### Matching a target interlayer binding energy within sheets that contain tellurium

Task: among 13 sheets that contain tellurium, find one with an interlayer binding energy of 0.225 J/m², within 0.008 J/m². Method: PET-MAD-S 1.6+D3(BJ). Program: UPET. One candidate per run.

For each candidate, earlier calculations provide the layer spacing. These values are listed below.

```json
[
  {"candidate": "BiSbTeSe2", "form": "turned 180°, Se over Se", "layer spacing (Å)": 10.82},
  {"candidate": "BiSbTe2Se", "form": "parallel, Te over Te", "layer spacing (Å)": 11.19},
  {"candidate": "GaInTe2", "form": "parallel, Te over Ga", "layer spacing (Å)": 8.69},
  {"candidate": "Bi2Te2S", "form": "turned 180°, Te over Te", "layer spacing (Å)": 11.09},
  {"candidate": "WTeSe", "form": "parallel, Te over a hollow", "layer spacing (Å)": 6.86},
  {"candidate": "MoTeSe", "form": "turned 180°, Se over Te", "layer spacing (Å)": 7.42},
  {"candidate": "InTe", "form": "parallel, Te over a hollow", "layer spacing (Å)": 8.81},
  {"candidate": "As2Te2S", "form": "parallel, Te over Te", "layer spacing (Å)": 10.49},
  {"candidate": "ScSbTe3", "form": "turned 180°, Te over a deeper Te", "layer spacing (Å)": 10.36},
  {"candidate": "Sc2Te2Se", "form": "parallel, Te over Te", "layer spacing (Å)": 9.91},
  {"candidate": "Ga2TeSe", "form": "turned 180°, Se over Te", "layer spacing (Å)": 8.95},
  {"candidate": "Bi2Te2Se", "form": "parallel, Te over Te", "layer spacing (Å)": 11.24},
  {"candidate": "Sb2TeSe2", "form": "turned 180°, Se over Sb", "layer spacing (Å)": 9.93}
]
```

Earlier data on sheets that contain tellurium: layer spacing and interlayer binding energy mostly move in opposite directions. So a larger layer spacing points to a lower interlayer binding energy. This guides the selection.

The first candidate, Bi2Te2Se, gives 0.184 J/m².

Too low. So the next candidate has a smaller layer spacing. This is As2Te2S, at 10.49 Å. Result: 0.220 J/m².

It meets the target of 0.225 J/m² within the tolerance. The search stops after two runs.